**Which of the crystals of two elements has the wanted maximum zone-centre phonon frequency without LO shift?**

This search goes through 11 crystals of two elements, calculating one maximum zone-centre phonon frequency without LO shift at a time with SevenNet-0 in SevenNet, until one comes within 9.0 cm⁻¹ of 227.1 cm⁻¹. The table below collects the volume per atom of the candidates, taken from earlier calculations.

| candidate | volume per atom (Å³) |
|---|---|
| InN (zinc blende) | 16.182 |
| Zr3Tl (Pm-3n) | 23.032 |
| CoCu (C2) | 11.432 |
| RuAs2 (Pnnm) | 17.294 |
| NiPt3 (Cu3Au type) | 14.561 |
| TaN (WC type) | 10.947 |
| Fe4Ni (Fmmm) | 11.375 |
| FeNi2 (I4/mmm) | 10.727 |
| Ge9Pb (R3m) | 25.786 |
| FeCo4 (I4/mmm) | 10.802 |
| Cu3Ir (R-3m) | 12.960 |

For crystals of two elements, a larger volume per atom has mostly gone together with a lower maximum zone-centre phonon frequency without LO shift in earlier results, and this helps us decide which candidate to try.

1. The first candidate is TaN, with a maximum zone-centre phonon frequency without LO shift of 528.9 cm⁻¹.
2. The value lies above the target. We therefore choose a crystal with a larger volume per atom, namely Ge9Pb (25.786 Å³), which gives 207.0 cm⁻¹.
3. Since the result is below the target, we look for a smaller volume per atom. Zr3Tl, at 23.032 Å³, gives 172.0 cm⁻¹.
4. The result for Zr3Tl moved away from the target, against the rule of thumb. So the volume per atom is not all that counts. The search goes on. Since the result is below the target, we look for a smaller volume per atom. InN, at 16.182 Å³, gives 405.9 cm⁻¹.
5. Since the result is above the target, we look for a larger volume per atom. RuAs2, at 17.294 Å³, gives 228.5 cm⁻¹.

This crystal is the one we were looking for, so the search ends after five runs.